**Search for a given basal-plane phonon-limited resistivity at 300 K among crystals of space group I4/mmm**

Calculations with PBEsol in the unnamed code, done one candidate at a time, are used to find which of 15 crystals of space group I4/mmm has a basal-plane phonon-limited resistivity at 300 K of 3.7 μΩ cm within 0.5 μΩ cm. Below, the Fermi velocity of each candidate is given as found in earlier calculations.

| candidate | mean Fermi velocity (×10⁵ m/s) |
|---|---|
| AgRu3 | 3.7 |
| VNi3 | 2.7 |
| Au | 13.4 |
| NbNi3 | 4.0 |
| Hf2Pd | 4.9 |
| Cu2Ir | 3.8 |
| TaMo2 | 8.0 |
| CuRh2 | 3.2 |
| MgPd3 | 2.8 |
| PtRhRu2 | 5.0 |
| ScAu2 | 5.7 |
| Au3Pt | 8.7 |
| TaNi3 | 4.4 |
| Ta2PtRu | 5.7 |
| AlCu3 | 9.5 |

Earlier results for crystals of space group I4/mmm show that those with a higher Fermi velocity mostly have a lower basal-plane phonon-limited resistivity at 300 K. This guides the choice among the candidates. A first calculation, for Au3Pt, yields 2.7 μΩ cm. Since the result falls short of the target, TaMo2 follows, its Fermi velocity being lower at 8.0 ×10⁵ m/s. The result is 3.7 μΩ cm. Here the crystal that was looked for is found, and no further candidates are needed.